**The ionisation energy of films that contain oxygen and the choice of a suitable crystal**

From 9 films that contain oxygen, a crystal is to be identified whose ionisation energy is 5.5 eV, within 0.2 eV. The ionisation energy is obtained one candidate at a time from PBE calculations in VASP. For each candidate, the band gap has already been calculated. The values are as follows.

| candidate | crystal structure | film | band gap (eV) |
|---|---|---|---|
| YCrO3(100) | Pnma | 5.6 Å | 0.599 |
| GeO2(100) | Pbcn | 6.6 Å | 1.885 |
| CsRbO(11-20) | – | 8 Å, Rb at the surface | 0.377 |
| RbScO2(11-20) | P6_3/mmc | 8.2 Å | 1.856 |
| YTaO4(010) | P2/c | 16.6 Å | 4.070 |
| LuTiClO3(100) | C2/m | 14.3 Å | 1.402 |
| BaAu2PbO4(010) | C2/m | 3.8 Å | 0.520 |
| Hf5Se2O8(001) | – | 13 Å, Se at the surface | 2.183 |
| CdSnO3(001) | C2/m | 21.6 Å | 0.844 |

Since earlier results for films that contain oxygen show that a larger band gap mostly accompanies a higher ionisation energy, this relation serves as a guide in choosing among the candidates.

1. Starting with CsRbO(11-20), the calculated ionisation energy is 1.8 eV.
2. The result lies below the target. The next choice is therefore Hf5Se2O8(001), whose band gap of 2.183 eV is larger. Its result is 6.2 eV.
3. A straight line through the last two results puts the target at a band gap of about 1.896 eV. Of the crystals left, GeO2(100) comes nearest, with 1.885 eV. It gives 8.4 eV.
4. For GeO2(100), the result moved in the wrong direction, which shows that the band gap is not the sole guide. The search is continued. As the value exceeds the target, the next candidate should have a smaller band gap. This is BaAu2PbO4(010), at 0.520 eV, which gives 5.4 eV.

This lies within the tolerance, and the crystal is accordingly the one sought.